## Y3Ru (Pnma): biaxial strain in the (001) plane for a specified density

Task: find the biaxial strain in the (001) plane at which the density of Y3Ru (Pnma) reaches 5.861 g/cm³, within 0.010 g/cm³. Calculations with PET-MAD-S 1.6 in UPET 0.3.1 answer this. Permitted settings for the runs are -3, -2, -1 and 0 %. Intermediate values are not available.

Run 1 is at 0 %: 5.668 g/cm³. Stretching a crystal usually lowers its density. As the value is too low, -2 % is the next setting to try. It gives 5.796 g/cm³. A straight-line estimate gives about -3.0 %. The nearest setting, -3 %, yields 5.860 g/cm³. That meets the target within the tolerance. The search stops here after three runs.